### Finding the biaxial strain in the (001) plane that gives Sr2SeSO2 (Cc) the wanted density

For Sr2SeSO2 (Cc), I want to know at which biaxial strain in the (001) plane the density equals 4.123 g/cm³ to within 0.006 g/cm³. I run VASP with PBEsol at a series of settings to find out. Runs are possible only at 0, +1, +2 and +3 %, so the answer has to come from these settings.

At +3 % I get 4.083 g/cm³. The value so far was too low. Since stretching a crystal usually lowers its density, I moved to +2 %, on the side this points to, and obtained 4.122 g/cm³. With that, the target of 4.123 g/cm³ is met within the tolerance, after two runs in total.